We seek the share of Ge replaced by C for which the longitudinal speed of sound of Ge (diamond) equals 5.5 km/s within 0.2 km/s. The calculations are done with PBEsol using the unnamed plane-wave code. Calculations could be carried out at 0, 25, 50, 87.5 and 100 % and at no other settings.

At 25 %, the calculation yields 5.8 km/s. The target is lower than this. A second point at 0 % is taken to find the direction. It returns 5.0 km/s. The search ends without a match. The target of 5.5 km/s lies between the results for 0 % and 25 %. Neither result is within the tolerance. The best available setting is 25 %, which gives 5.8 km/s. Linear interpolation places the target near 16 %.